On the pressure required for a chosen Young's modulus in LiCl (rock salt)

For LiCl (rock salt), we seek the pressure that yields a Young's modulus of 97 GPa to within 2 GPa, by means of PBEsol calculations in VASP 6.6.1. Runs are available exclusively at 0, 2.5, 5 and 7.5 GPa, and no intermediate settings were examined.

An initial run at 0 GPa yields 59 GPa.

Because the first run, performed at the limiting setting, fell short of the target, the search is confined to one side, and 2.5 GPa is evaluated next, yielding 73 GPa.

A linear estimate based on the last two runs places the target near 6.8 GPa. The closest setting available is 7.5 GPa, which yields 97 GPa.

This value meets the target within the tolerance, and no further calculations are required.